Which of 11 crystals that contain lithium has a density of 4.3 g/cm³, within 0.2 g/cm³? The density is calculated with revPBE in SIESTA, one candidate at a time.

Each candidate's mean atomic mass is already available. The table shows it:

```
candidate    structure  mean atomic mass (u)
LiBi            P4/mmm                 108.0
LiAg         CsCl type                  57.4
LiZn3         P6_3/mmc                  50.8
LiAs            P4/mmm                  40.9
RbLiTa2O6         Amm2                  55.0
Li2NbVO6            R3                  25.4
LiNbO3            R-3c                  29.6
Li2ScAlO4        P-3m1                  18.7
Li3Cd            Fm-3m                  33.3
Na2Li2SeS3        P3m1                  29.4
LiPd3       Cu3Au type                  81.5
```

Earlier results for crystals that contain lithium show that a higher mean atomic mass mostly goes with a higher density. This guides the choice among these candidates.

First comes LiBi. The calculated density is 7.2 g/cm³. This is too high. The next candidate should have a lower mean atomic mass. LiPd3, at 81.5 u, gives 9.0 g/cm³. With LiPd3, the value went the wrong way. The mean atomic mass alone does not decide the outcome. We go on. Since the result is too high, the next choice is Li2NbVO6, with a lower mean atomic mass of 25.4 u. The calculation gives 3.9 g/cm³. The last two results, joined by a straight line, suggest a mean atomic mass of about 29.8 u. Next is LiNbO3, whose mean atomic mass of 29.6 u comes nearest. It gives 4.4 g/cm³. Its result meets the target of 4.3 g/cm³. This crystal is the answer.